We search 11 tellurium-doped crystals that contain iodine for a substitution energy of 0.8 eV within 0.1 eV, running PET-OMat-S+D3(BJ) in UPET 0.3.1 for one candidate after another.

Known values of distance to the site's neighbours from earlier calculations are collected here for all candidates.

| candidate | crystal structure | defect | mean distance to neighbours (Å) |
|---|---|---|---|
| SnPb2I4Br2 | P3m1 | Te-doped, cell of 36 atoms | 3.11 |
| AgI | wurtzite | Te-doped, cell of 36 atoms | 2.67 |
| SbSI | Pnma | Te-doped, cell of 24 atoms | 2.97 |
| BiSeI | Pnma | Te-doped, cell of 24 atoms | 3.12 |
| MgCdI2Br2 | Pmm2 | Te-doped, cell of 24 atoms | 2.75 |
| CuI | wurtzite | Te-doped, cell of 36 atoms | 2.48 |
| BiSbSe2I2 | Pmn2_1 | Te-doped, cell of 24 atoms | 2.95 |
| CdHgI4 | P-4m2 | Te-doped, cell of 24 atoms | 2.77 |
| KIF4 | I4/mcm | Te-doped, cell of 24 atoms | 2.07 |
| RbKIBr | P4/mmm | Te-doped, cell of 32 atoms | 3.42 |
| CsICl2 | R-3m | Te-doped, cell of 32 atoms | 2.57 |

Previous results for tellurium-doped crystals that contain iodine show distance to the site's neighbours and substitution energy rising together in most cases, with a larger distance to the site's neighbours usually paired with a higher substitution energy. This guides the selection.

1. The search begins with Te-doped KIF4, whose substitution energy is −0.7 eV.
2. The result is below the target. We move to a larger distance to the site's neighbours and try Te-doped AgI (2.67 Å), which gives 1.3 eV.
3. From a linear estimate, the target lies at a distance to the site's neighbours of about 2.52 Å. Among the candidates left, Te-doped CuI is closest with 2.48 Å, giving 0.8 eV.

This is the crystal the search was looking for.